Which of 14 films with (11-20) faces that contain oxygen has an electron affinity of 3.63 eV, to within 0.09 eV? We calculate the electron affinity with PBE+D3(BJ) in CP2K, one candidate at a time. We take the structures as relaxed with PBEsol, a separate method from the one behind the tabulated values.

The following table collects the band gap of the candidates, as found in earlier calculations.

| candidate | crystal structure | film | band gap (eV) |
|---|---|---|---|
| MgZn3O4(11-20) | R3m | 8.1 Å | 1.58 |
| Mg5Zn3Hg2O10(11-20) | – | 8 Å, Hg at the surface | 1.69 |
| GaCuO2(11-20) | P6_3/mmc | 5.9 Å | 0.68 |
| La2SeO2(11-20) | P-3m1 | 8.1 Å | 2.15 |
| MgZn2O3(11-20) | P3m1 | 8.1 Å | 1.71 |
| Mg2ZnCdO4(11-20) | R-3m | 6.1 Å | 0.64 |
| Mg5Zn3Sn2O10(11-20) | – | 8 Å, Sn at the surface | 2.46 |
| ZnGaTlO4(11-20) | R3m | 5.1 Å | 0.70 |
| AlGaO3(11-20) | R3c | 7.3 Å | 2.26 |
| MgZnO2(11-20) | P3m1 | 8.2 Å | 2.11 |
| Mg5Zn3Cu2O10(11-20) | – | 8 Å, Cu at the surface | 1.31 |
| AlBiO3(11-20) | R-3 | 7.6 Å | 2.53 |
| InGaZnO4(11-20) | R3m | 5.0 Å | 1.15 |
| Zn3CdO4(11-20) | P3m1 | 6.6 Å | 1.18 |

Among films with (11-20) faces that contain oxygen, a larger band gap has mostly gone together with a smaller electron affinity in earlier results, and we use this to choose.

We start with InGaZnO4(11-20), whose electron affinity comes out as 4.68 eV. To bring the value down, we pick MgZn2O3(11-20), whose band gap of 1.71 eV is larger. This yields 3.97 eV. The linear estimate from the last two results places the target near a band gap of 1.98 eV. The closest remaining candidate is MgZnO2(11-20), at 2.11 eV, which yields 3.57 eV. So this crystal is the answer, matching 3.63 eV closely enough.